Among 10 crystals of space group Fm-3m that contain chlorine, one with a minimum direct gap of 1.3 eV is sought. The tolerance is 0.1 eV. Calculations use WC in SIESTA and cover one candidate per run. The volume per atom of each candidate is known from earlier calculations. The values are listed below.

\begin{tabular}{lr}
\hline
candidate & volume per atom (Å³) \\
\hline
K2SnCl6 & 26.67 \\
Li2PtCl6 & 22.80 \\
K2PtCl6 & 25.36 \\
Na2SnCl6 & 25.27 \\
Rb2PtCl6 & 26.61 \\
Cs2AgSbCl6 & 29.25 \\
Cs2PtCl6 & 28.88 \\
Cs2LiInCl6 & 27.22 \\
Rb2SnCl6 & 27.54 \\
Ag2PtCl6 & 21.98 \\
\hline
\end{tabular}

The choice of candidates relies on earlier results for crystals of space group Fm-3m that contain chlorine. There, the minimum direct gap mostly rises with the volume per atom. Those with a larger volume per atom mostly have a larger minimum direct gap.

The first calculation is for K2PtCl6. The result is 1.6 eV. The last result is too high. A crystal with a smaller volume per atom is next. This is Li2PtCl6, with a volume per atom of 22.80 Å³. It gives 1.3 eV. Its value meets the target of 1.3 eV within the tolerance. The search stops with this crystal.